The aim is to find, among 10 crystals that contain mercury, one with an elastic constant C12 of 43.83 GPa, within 0.70 GPa. Candidates are calculated one after the other with Stillinger-Weber in LAMMPS 22 Jul 2025. Earlier calculations give the mean nearest-neighbour distance of each candidate:

\begin{tabular}{lr}
\hline
candidate & mean nearest-neighbour distance (Å) \\
\hline
Zn3Hg3Te5S (P3m1) & 2.63 \\
ZnHgTeS (P-4m2) & 2.52 \\
Hg2TeSe (P3m1) & 2.68 \\
Hg4Se3S (P3m1) & 2.59 \\
Cd5HgSeS5 (P31m) & 2.53 \\
Hg3TeS2 (I-4m2) & 2.59 \\
Cd3HgTe3S (R3m) & 2.66 \\
HgCdTe2 (P-4m2) & 2.80 \\
Cd5Hg2S7 (R3m) & 2.53 \\
Zn7HgTe2S6 (P3m1) & 2.40 \\
\hline
\end{tabular}

For crystals that contain mercury, earlier results link a larger mean nearest-neighbour distance to a lower elastic constant C12 in most cases. Candidates are chosen with this in mind.

Run 1: Zn3Hg3Te5S, with an elastic constant C12 of 37.87 GPa. The value is too low. The candidate Hg4Se3S has a smaller mean nearest-neighbour distance, 2.59 Å, and its result is 43.51 GPa. This crystal is the one sought, and the search stops after two runs.